At which pressure does the lattice parameter c of SiGeO4 (Fmmm) come to 12.92 Å, within 0.04 Å? We answered this with r2SCAN calculations in VASP. Only 0, 4, 8, 12 and 16 GPa are available as settings for the runs.

The run at 4 GPa gives 13.23 Å. The current result is too high. Because pressure usually shortens the lattice parameters, the search moved to 12 GPa, which gave 12.84 Å.

The target lies between the results at 4 GPa and 12 GPa. The next run is at 8 GPa, between the two. It gives 13.04 Å. No available setting reaches 12.92 Å within the tolerance. The two neighbouring settings 8 GPa and 12 GPa give results on either side of it. Of these, 12 GPa is closer, with 12.84 Å. Linear interpolation places the target at about 10.4 GPa.